Setting the strain along [0001] under uniaxial stress to get the target minimum direct gap for Al4SbAs2P (R3m)

The question was what strain along [0001] under uniaxial stress brings the minimum direct gap of Al4SbAs2P (R3m) to 0.611 eV, give or take 0.008 eV. I searched for the answer with LDA in Quantum ESPRESSO. All structures had been relaxed with PBEsol first, and I used them as they were. Any run I do has to be at one of -0.5, 0, +0.5 and +1 %, as no other settings are possible.

At 0 %, the first result was 0.665 eV. Since the value was too high and one run says nothing about the direction, I checked +1 % too and found 0.591 eV. From a linear estimate based on the last two results, the target should lie near +0.73 %. I ran the closest available setting, +0.5 %, and got 0.629 eV. I ended without a setting that works. +0.5 % and +1 % are adjacent settings whose results bracket 0.611 eV, yet both miss the tolerance. +0.5 % comes closest at 0.629 eV, and interpolating linearly puts the target near +0.74 %.